## Finding the share of Mg replaced by Ca that gives MgH2 (rutile) a chosen mean nearest-neighbour distance

Calculations with PET-OMat-S in UPET seek the share of Mg replaced by Ca at which the mean nearest-neighbour distance of MgH2 (rutile) equals 1.944 Å, within 0.010 Å. The possible settings are 0, 25, 50 and 100 %. Values between them were not calculated.

At 50 %, the first result is 1.994 Å. This is too high. One run does not show which way to go. A second run is made at 25 %. It gives 1.973 Å.

The step went in the right direction but fell short. At 0 %, further along, the value is 1.940 Å. This is within the tolerance, and the search ended. Interpolating between the runs, exactly 1.944 Å corresponds to about 3.0 %.